Search over biaxial strain in the (110) plane for a target volume per atom in AlAs (zinc blende)

Goal: find the biaxial strain in the (110) plane at which AlAs (zinc blende) has a volume per atom of 22.52 Å³ within 0.04 Å³, using PBE+D4 calculations in VASP. At settings other than -2.4, -1.6, -0.8 and 0 %, no runs can be done.

First run: 0 %, giving 22.76 Å³.

So far the result is too high. Because stretching a crystal usually gives it more volume, the search turns to -1.6 %. The run there gives 22.28 Å³.

From the last two results, a straight line suggests roughly -0.80 %. The nearest choice is -0.8 %, which gives 22.52 Å³.

This falls within the tolerance, so the search for 22.52 Å³ ends with three runs.